### Finding a wanted minimum direct gap among crystals that contain lithium

This search asks which of 8 crystals that contain lithium reaches a minimum direct gap of 0.475 eV, within 0.050 eV. The minimum direct gap is computed for a single candidate at each step, with PBE+D3(BJ) in GPAW. For each candidate, the volume per atom is known from earlier calculations and appears below.

| candidate | structure | volume per atom (Å³) |
|---|---|---|
| LiInI2Br2 | P2/m | 30.776 |
| LiICl2 | R-3m | 31.011 |
| LiYPCl | R3m | 21.221 |
| LiCuBr2 | P-4m2 | 22.059 |
| SrLi4Se2Br2 | P4/mmm | 24.644 |
| BaLiBi | P-62m | 32.517 |
| LiInPBr | R3m | 22.706 |
| LiGaCl4 | C2/m | 20.861 |

Earlier results give us a hint for crystals that contain lithium. Those whose volume per atom is larger mostly have a minimum direct gap that is smaller, so we pick candidates with that in mind. The search begins with LiInPBr, which gives 1.328 eV. We need to come down, so we try a larger volume per atom: LiInI2Br2 at 30.776 Å³, which gives 1.675 eV. Against expectation, LiInI2Br2 ends up further from the target. The volume per atom is only part of the picture, and the search continues. Since the result is above the target, we pick a crystal with a larger volume per atom, namely BaLiBi (32.517 Å³). It gives 0.504 eV. This crystal is the one we were looking for, and the search stops here.